### Adjusting biaxial strain in the (0001) plane to reach a target volume per atom in AlInFe2Co4 (R-3m)

For AlInFe2Co4 (R-3m), the question is which biaxial strain in the (0001) plane gives a volume per atom of 12.325 Å³, with a tolerance of 0.030 Å³. The runs use PBEsol in VASP 6.6.1. Calculations are available only at 0, +1.2, +2.4 and +3.6 %.

The search begins at 0 %, which gives 11.937 Å³. So far the value is too low. It is known that stretching a crystal usually gives it more volume, and this points to +1.2 % as the next setting. The calculation there gives 12.125 Å³.

By a linear estimate from the last two runs, the target lies at about +2.5 %. The closest setting that can be used is +2.4 %, and it gives 12.330 Å³. The result is within the tolerance, and with that the search is complete after three runs.